Finding the strain along [001] under uniaxial stress that gives NiPtGe2 (Pmn2_1) a set density

UPET calculations with PET-OMat-S guide the search. The target is a density of 10.616 g/cm³ for NiPtGe2 (Pmn2_1), within 0.007 g/cm³. We vary the strain along [001] under uniaxial stress. The runs exist for 0, +1, +2 and +3 %, and for no other settings.

We start at +3 %. The result is 10.568 g/cm³.

Our current result is too low. Because stretching a crystal usually lowers its density, we choose +2 % next. That run gives 10.618 g/cm³. This is close enough. We end the search here.